The question is which of 9 crystals of space group Pm-3m that contain tin reaches a maximum zone-centre phonon frequency without LO shift of 209 cm⁻¹, within 6 cm⁻¹. Candidates are calculated one after another using MACE-MPA-0 in MACE. Known mean nearest-neighbour distance of the candidates, taken from earlier calculations:

```
candidate    mean nearest-neighbour distance (Å)
ScSi4Sn3                                   2.798
Nb15Sn                                     2.849
ScGe4Sn3                                   2.871
Sr7CaSn8O24                                2.221
ScSn3N4                                    2.409
Ca3SnO                                     2.636
SnPb3O                                     2.746
SnPb3S4                                    2.989
Ba3SnO                                     2.974
```

Among crystals of space group Pm-3m that contain tin, a larger mean nearest-neighbour distance has mostly gone with a lower maximum zone-centre phonon frequency without LO shift in earlier results, so that guides which candidate to try. First candidate: Ba3SnO, with a maximum zone-centre phonon frequency without LO shift of 127 cm⁻¹. That is below the target, so the next candidate should have a smaller mean nearest-neighbour distance: ScGe4Sn3, whose mean nearest-neighbour distance is 2.871 Å. It gives 175 cm⁻¹. A linear estimate from the last two results points to a mean nearest-neighbour distance near 2.798 Å. The closest remaining candidate is ScSi4Sn3, at 2.798 Å, which gives 255 cm⁻¹. Following a straight line through the last two results, a mean nearest-neighbour distance of about 2.840 Å should fit. Nb15Sn, with 2.849 Å, is the nearest remaining and gives 212 cm⁻¹. Found after four runs: this crystal is within the tolerance of the target value.